**Searching crystals that contain tin for a wanted band gap**

Here is how I searched 12 crystals that contain tin for a band gap of 1.076 eV, within 0.060 eV. The runs used G0W0@PBE in VASP 6.6.1, one candidate at a time. The structures were relaxed first, with r2SCAN+rVV10. These calculations used them as they were.

Here are the candidates with their known mean atomic masses:

```
candidate	structure	mean atomic mass (u)
MgSnTeS	R3m	75.7
GeSnTeSe	Pmc2_1	99.5
Ge2Sn2Te2SeS	Pm	93.6
Sn2SeS	Pmc2_1	87.1
SnS	Pnma	75.4
Sn4Te2SeS	Pm	105.1
Sn2OF2	C2/m	58.3
Ge2Sn2Te3Se	Pm	105.6
Sn4Se3S	Pm	93.0
GeSnO2	P4mm	55.8
SnO	Pmn2_1	67.4
Ge2Sn2Se3S	Pm	81.5
```

Among crystals that contain tin, a higher mean atomic mass mostly goes with a smaller band gap. That guides the choice here.

1. The first candidate was GeSnTeSe. Its band gap came out at 0.568 eV.
2. The value was too low, so the next candidate needed a lower mean atomic mass. Sn2SeS has 87.1 u. Its result was 0.777 eV.
3. Drawing a straight line through the last two points gives a mean atomic mass of roughly 69.4 u. SnO, at 67.4 u, is the nearest one left. It gave 2.129 eV.
4. The last two results, on a straight line, call for a mean atomic mass near 82.7 u. Among the remaining crystals, Ge2Sn2Se3S is closest with 81.5 u. Its result was 0.771 eV.
5. A linear estimate from the last two results points to a mean atomic mass near 78.3 u. The closest remaining candidate is MgSnTeS (75.7 u). The result was 0.459 eV.
6. With MgSnTeS the result moved the wrong way. So mean atomic mass isn't the only factor. I continued from there. To bring the value up, a candidate with a lower mean atomic mass is needed. SnS, whose mean atomic mass is 75.4 u, gives 1.062 eV.

That matches 1.076 eV within the tolerance. This is the one. It took six runs.